It is to be determined at which pressure the volume per atom of AlN (wurtzite) is 10.26 Å³, with a tolerance of 0.01 Å³. PBEsol calculations in Quantum ESPRESSO are used for this. The runs are limited to 0, 1.5, 3, 4.5 and 6 GPa, and no other settings can be calculated.

A first run was made at 0 GPa, giving 10.48 Å³.

It is known that pressure lowers the volume per atom. As the current value is too high, 3 GPa is chosen for the next run, and a value of 10.33 Å³ is obtained.

A linear estimate from the last two runs places the target near 4.4 GPa. The closest available setting is 4.5 GPa, where 10.26 Å³ was obtained.

The tolerance is met, so the search is ended here.